The volume per atom of Ba3ZrTi2O9 (P4mm) should come to 13.511 Å³ (tolerance 0.009 Å³). The strain along [100] under uniaxial stress is varied, and each setting is calculated with PBEsol in VASP. Calculations are limited to 0, +1, +2 and +3 %.

The first setting tried is +3 %, which gives 13.589 Å³. So far the value is too high. Known from physics: stretching a crystal usually gives it more volume. Next run uses +1 % and gives 13.452 Å³.

On a linear estimate the target lies at about +1.9 %. The closest setting that can be run is +2 %: 13.517 Å³. That is within the tolerance of the target, so the search stops here.

In the order they were carried out, the runs were as follows.

```
strain (%),volume per atom (Å³)
3,13.589
1,13.452
2,13.517
```